You wanted to know which of the 11 crystals that contain cadmium has a mean nearest-neighbour distance of 2.6758 Å, within 0.0300 Å. Since the mean nearest-neighbour distance has to be calculated for one candidate at a time, I ran them one after another with PET-MAD-S 1.6+D3(BJ) in UPET. The mean atomic mass was known beforehand for all candidates, and I have listed it in the table below.

| candidate | mean atomic mass (u) |
|---|---|
| MgCd7Te2Se2S4 (Pm) | 84.53 |
| Mg3CdS4 (Cm) | 39.20 |
| CdHgTeS (P3m1) | 118.16 |
| V2CdO6 (Fm-3m) | 34.48 |
| CdH2O2 (P-3m1) | 29.28 |
| Cd3HgSeS3 (Pm) | 89.12 |
| CdF2 (rutile) | 50.14 |
| BeCdSeS (P3m1) | 58.11 |
| ZnCdO2 (Pmc2_1) | 52.45 |
| CdAg2GeTe4 (I-42m) | 113.90 |
| CdAg2SiTe4 (I-42m) | 108.33 |

Among crystals that contain cadmium, a higher mean atomic mass has mostly gone with a larger mean nearest-neighbour distance in earlier results, which helped decide which candidate to try. The first candidate was MgCd7Te2Se2S4, with a mean nearest-neighbour distance of 2.5725 Å. The value fell short, so I went on to Cd3HgSeS3, whose mean atomic mass of 89.12 u is higher. It came out at 2.5472 Å. The result for Cd3HgSeS3 moved away from the target, against the rule of thumb, so the mean atomic mass is clearly not all that counts. I carried on with the search from there. To bring the value up, the next candidate needed a higher mean atomic mass, so I took CdAg2SiTe4 (108.33 u), which gave 2.6304 Å. This was too low, which called for a higher mean atomic mass. I chose CdAg2GeTe4 at 113.90 u, and the result was 2.6806 Å. That makes this crystal the one being looked for, and the search stops here.